We look for a crystal with a Debye temperature of 352.1 K, within 9.0 K. There are 11 crystals of space group R-3 to choose from. Each candidate is calculated on its own, with SevenNet-l3i5 in SevenNet. For every candidate, the mean atomic mass is known in advance. Here it is.

```
candidate      mean atomic mass (u)
ScAl3O6                        22.2
Na2Ca6BiSbO12                  36.8
La2ScAlO6                      44.6
ZnGeH6                         18.0
La2TiPbO6                      62.9
Y2ScAlO6                       34.6
La2ZrPbO6                      67.2
AlGaS3                         38.6
Mg6WTeO12                      32.5
La2HfPbO6                      76.0
La2TiSnO6                      54.0
```

Which candidate comes next? For crystals of space group R-3, earlier results help. A higher mean atomic mass there mostly means a lower Debye temperature. For La2ZrPbO6, the first candidate, the Debye temperature is 311.2 K. This is too low. So we pick a crystal with a lower mean atomic mass: La2TiPbO6, with 62.9 u. It gives 310.1 K. The result for La2TiPbO6 moved away from the target. This goes against the rule of thumb. So the mean atomic mass is not all that counts. We continue the search. Since the value is too low, the next crystal should have a lower mean atomic mass. The choice is La2TiSnO6, at 54.0 u, and it yields 320.0 K. We draw a straight line through the last two results. It points to a mean atomic mass of about 25.1 u. The closest remaining crystal is ScAl3O6 (22.2 u). Its result is 824.4 K. The value is above the target. So the next crystal should have a higher mean atomic mass. AlGaS3 has 38.6 u, and it gives 355.2 K. This value is close enough to 352.1 K. We have found our crystal.